## How to pick, from crystals of space group Immm, a crystal with a chosen Debye temperature

Here we search 9 crystals of space group Immm for one with a Debye temperature of 333.7 K, with a tolerance of 10.0 K. Each step is a MACE-MPA-0 calculation in MACE for a single candidate. From earlier calculations, we already know the volume per atom of each candidate. They are listed here.

| candidate | volume per atom (Å³) |
|---|---|
| Zr3V2N5 | 11.1 |
| MgMn3F8 | 13.4 |
| NaLi5MnCl8 | 19.7 |
| Hf3Ti2C5 | 11.7 |
| ZrIn2N3 | 13.2 |
| Li2PtO2 | 10.9 |
| Ni4Rh | 11.7 |
| LuIn2N3 | 13.0 |
| PdRh2 | 14.5 |

When we look at earlier results for crystals of space group Immm, a larger volume per atom tends to go with a lower Debye temperature. That gives us a sensible way to choose.

1. To begin, we take Zr3V2N5, which gives 601.9 K.
2. To bring the value down toward the target, we try PdRh2, with a larger volume per atom of 14.5 Å³. The result is 390.8 K.
3. Too high. The next candidate should have a larger volume per atom, so we take NaLi5MnCl8, at 19.7 Å³, and get 334.3 K.

This is within the tolerance of the target, so this crystal is the one we were looking for.